This study searches among 13 crystals that contain indium for one with a maximum zone-centre phonon frequency without LO shift of 686.17 cm⁻¹, to within 20.00 cm⁻¹, calculating candidates one by one with revPBE+D3(BJ) in CP2K.

The table below gives the mean nearest-neighbour distance of each candidate, taken from earlier calculations.

\begin{tabular}{lrr}
\hline
candidate & structure & mean nearest-neighbour distance (Å) \\
\hline
AlGaIn2Se6 & P-6m2 & 2.56 \\
In2O & Pn-3m & 2.20 \\
In2AsP & P-4m2 & 2.58 \\
GaInSe2 & P-6m2 & 2.55 \\
In2S3 & R-3c & 2.55 \\
In2SbP & R3m & 2.62 \\
InSe & P6\_3/mmc & 2.66 \\
AlGaIn2O6 & P-6m2 & 1.97 \\
In2AsN & P-4m2 & 2.34 \\
AlInO3 & R32 & 1.98 \\
InAs & zinc blende & 2.64 \\
Al3In2As3P2 & Imm2 & 2.44 \\
Al2GaInO6 & R3 & 1.91 \\
\hline
\end{tabular}

Previous work on crystals that contain indium indicates that a larger mean nearest-neighbour distance usually accompanies a lower maximum zone-centre phonon frequency without LO shift. This relation helps decide which candidate to try next.

The first candidate is AlGaIn2Se6, and its maximum zone-centre phonon frequency without LO shift comes out as 363.01 cm⁻¹.

To raise the value toward the target, we move to a smaller mean nearest-neighbour distance with AlInO3, whose mean nearest-neighbour distance is 1.98 Å. Its result is 678.69 cm⁻¹.

The result falls within the tolerance, so this crystal is the one sought, found after two runs.